At which biaxial strain in the (10-10) plane does the density of Cu (hcp) reach 8.932 g/cm³, within 0.010 g/cm³? Calculations with MEAM in LAMMPS 22 Jul 2025 are used to answer this question. Within this study, a crystal can be computed at 0, +0.75, +1.5 and +2.25 % only.

The first run, at +1.5 %, gives 8.791 g/cm³.

It is well established that stretching a crystal usually lowers its density. As the current result was too low, the setting 0 % was the sensible next choice, and it returned 8.938 g/cm³.

That is close enough to the target of 8.932 g/cm³, so the search stops after two runs.